At which biaxial strain in the (001) plane does the minimum direct gap of BaTe (rock salt) reach 2.25 eV, within 0.01 eV? Answered by r2SCAN calculations in VASP. Choice of setting is restricted to -2, -1, 0, +1 and +2 %.

At 0 % the result is 2.36 eV. The value is above target. One run does not show which way to go, so +2 % is tried next, giving 2.39 eV. The step went the wrong way, so next is -1 % on the other side: 2.31 eV. The step went the right way but not far enough. -2 % gives 2.25 eV. The target of 2.25 eV is met within tolerance, so the search stops here.